## Selecting from crystals of space group I4/mmm by minimum direct gap

We search 10 crystals of space group I4/mmm for a minimum direct gap of 3.393 eV. The tolerance is 0.200 eV. Candidates are calculated one after the other with LDA (VWN) in FLEUR. The crystal structures were relaxed with PBEsol beforehand. For each candidate, the known mean atomic mass is given below.

| candidate | mean atomic mass (u) |
|---|---|
| Y2InN3 | 55.78 |
| Y2AlN3 | 41.14 |
| Mg2ZnO3 | 27.00 |
| Y2GaN3 | 48.26 |
| Na2Li3F5 | 16.18 |
| Ta2O5 | 63.13 |
| Pb3Te2S | 151.48 |
| Ca2ZnN2 | 34.71 |
| Li5BrCl4 | 25.64 |
| Li6SeS2 | 20.53 |

Earlier results for crystals of space group I4/mmm show that a higher mean atomic mass mostly goes with a smaller minimum direct gap. This guides the choice.

For Ca2ZnN2, the first candidate, the minimum direct gap is 1.015 eV. Since the value is too low, we try Na2Li3F5. Its mean atomic mass of 16.18 u is lower. The result is 6.713 eV. A straight line gives about 26.98 u for the mean atomic mass. Among the remaining crystals, Mg2ZnO3 (27.00 u) is nearest. The result is 3.347 eV. It meets the target within the tolerance. The search ends after three runs.